# Which strain along [111] under uniaxial stress brings the density of Ni2AgSn (Heusler) to its target value

We have been determining, by calculation with PBEsol in VASP 6.6.1, which strain along [111] under uniaxial stress gives Ni2AgSn (Heusler) a density of 10.00 g/cm³ to within 0.01 g/cm³. The set of settings we were able to run comprises -3, -1.5, 0, +1.5 and +3 % and nothing else.

The first run, at +1.5 %, gave 10.06 g/cm³. Since stretching a crystal usually lowers its density, and the value found so far was too high, the search shifted to +3 %, where the result was 10.00 g/cm³. Since this is within the tolerance, the search was complete.